Our task is to find a crystal. It should have a band gap of 3.597 eV, within 0.200 eV. The candidates are 12 crystals of space group I-42d, and we calculate them one by one with optB88-vdW in CP2K. We already know the mean atomic mass of each candidate. They are shown in the table below.

| candidate | mean atomic mass (u) |
|---|---|
| LiGaS2 | 35 |
| InCuTe2 | 108 |
| SiO2 | 20 |
| LiAlS2 | 25 |
| AlAgTe2 | 98 |
| CdSnSb2 | 119 |
| AgGaS2 | 60 |
| AgPN2 | 42 |
| ZnSnAs2 | 83 |
| GaCuTe2 | 97 |
| LiAlO2 | 16 |
| GaCuSe2 | 73 |

The mean atomic mass is a good guide here. For crystals of space group I-42d, earlier results show that a higher mean atomic mass mostly means a smaller band gap. We choose candidates with this in mind.

The first candidate is ZnSnAs2. Its band gap comes out as 0.000 eV. The result is below what we want. We turn to LiAlS2, which has a lower mean atomic mass of 25 u. Its calculation gives 3.639 eV. This is the crystal we were looking for. The search stops here.